For AlAs (zinc blende), the biaxial strain in the (111) plane that brings the isotopically pure lattice thermal conductivity at 300 K to 69.55 W/(m K) within 0.20 W/(m K) was sought through calculations with PBEsol in VASP. Calculations can be performed only at the following settings: -0.8, 0, +0.8 and +1.6 %.

The calculation at 0 %, the first of the series, gave 72.25 W/(m K).

As the value was too high and the direction of change was not yet known, a second run was made at +0.8 %. It gave 71.50 W/(m K).

Continuing in the same direction, a run was made at +1.6 %, which yielded 69.54 W/(m K).

As this falls within the tolerance, no further settings were examined.

By interpolation between the runs, a value of exactly 69.55 W/(m K) would be reached at about +1.596 %.